### Selecting one of the crystals that contain barium by its band gap

Among 10 crystals that contain barium, we look for one with a band gap of 1.34 eV ± 0.10 eV. Candidates are calculated one by one with G0W0@LDA in ABINIT 10.8.3. The geometries come from a prior relaxation with PBE. The table lists the known mean atomic mass of every candidate.

```
candidate    structure  mean atomic mass (u)
BaMg2Bi2         P-3m1                120.78
BaPbO2          P4/mmm                 94.13
BaHCl           P4/nmm                 57.93
BaS          CsCl type                 84.70
BaTiO3            Amm2                 46.64
BaS        zinc blende                 84.70
BaMg2Sb2         P-3m1                 85.89
BaS          NiAs type                 84.70
BaC2            I4/mmm                 53.78
BaSrO2          P4/mmm                 64.24
```

Among crystals that contain barium, a higher mean atomic mass has mostly gone with a smaller band gap in earlier results, and the search uses this.

We begin with BaSrO2. Its band gap comes out as 4.04 eV.

To bring the value down, the next choice has a higher mean atomic mass: BaPbO2, with 94.13 u, giving 1.34 eV.

With this result, the crystal fits the target of 1.34 eV, and no further candidates are needed. The search took two runs.